Screening point defects in crystals that contain silicon for a target substitution energy

Problem: which of 12 point defects in crystals that contain silicon has a substitution energy of 1.61 eV, within 0.20 eV? The substitution energy is calculated for one candidate at a time with MACE-MPA-0+D3(BJ) in MACE.

Before starting, we collect the change in volume per atom of each candidate from earlier calculations in a table.

```
candidate    crystal structure                      defect  change in volume (%)
ZrSiC2                     R3m  Ga-doped, cell of 28 atoms                   1.2
Si3GeO8                   Cmmm  Ga-doped, cell of 24 atoms                   2.7
SiSeS                     Pban  Br-doped, cell of 48 atoms                  −1.5
Ti4Pt4SiGe3               Amm2  Sc-doped, cell of 24 atoms                   1.1
CdCuAgSiTe4                I-4  Au-doped, cell of 40 atoms                  −0.9
Co8Si7Ge                    R3  Fe-doped, cell of 32 atoms                  −0.2
SiSnS4                   P-4m2  Br-doped, cell of 24 atoms                   2.5
Si3Sn2C5                   R3m  Bi-doped, cell of 30 atoms                   4.5
HfSi2SnO8                 Cmm2  Cl-doped, cell of 24 atoms                   4.3
Si5SnC6                   P3m1   P-doped, cell of 48 atoms                   2.0
SiGe5N8                     Pm  Bi-doped, cell of 28 atoms                   4.9
SiGe5                     P3m1  In-doped, cell of 24 atoms                   2.6
```

Since earlier results for point defects in crystals that contain silicon show that a larger change in volume per atom mostly comes with a higher substitution energy, the change in volume per atom serves as a guide. The first candidate is Au-doped CdCuAgSiTe4, whose substitution energy comes out as 0.81 eV. As the value falls short of the target, the next candidate should have a larger change in volume per atom. This is Fe-doped Co8Si7Ge, at −0.2 %, which gives −0.06 eV. Against the rule of thumb, the result for Fe-doped Co8Si7Ge moved away from the target, so change in volume per atom is not all that counts. The search continues. As the value falls short of the target, the next candidate should have a larger change in volume per atom. This is P-doped Si5SnC6, at 2.0 %, which gives 1.66 eV. Since this crystal meets the target, the search is complete after three runs.